Question: at which pressure does the band gap of BP (wurtzite) reach 0.936 eV, within 0.010 eV? The answer is obtained from PBE+D3 calculations in CP2K 2026.2. The crystal structures were relaxed beforehand with PBEsol. Calculations are available only at 0, 2, 4 and 8 GPa.

The first run, at 0 GPa, gives 1.021 eV. Run 1 was placed at a boundary setting and returned a value above the target. All remaining candidates lie on one side of it. The next run, at 2 GPa, returned 0.967 eV. By a linear estimate from the two latest runs, the target lies at about 3.1 GPa. The run is made at 4 GPa, the nearest possible setting, and gives 0.915 eV. The search ends without a match. Settings 2 GPa and 4 GPa are neighbours and their results enclose 0.936 eV, yet both fall outside the tolerance. Closest: 4 GPa, 0.915 eV. Interpolated setting for the target: about 3.2 GPa.